For BN (wurtzite), the strain along [0001] under uniaxial stress is varied until the band gap comes within 0.01 eV of 5.23 eV, with each setting calculated in SIESTA 5.4.2 at the vdW-DF-cx level. Calculations can be performed only at -1, 0, +1 and +2 %.

A first calculation at +1 % yields 5.20 eV. The value obtained so far lies below the target. To determine the direction in which to proceed, a run at −1 % is added, and 5.29 eV is obtained.

From a linear estimate based on the last two results, the target is expected near +0.3 %. The closest setting that can be used is 0 %, where 5.23 eV is obtained. This is within the tolerance around the target of 5.23 eV, and the search is ended after three runs.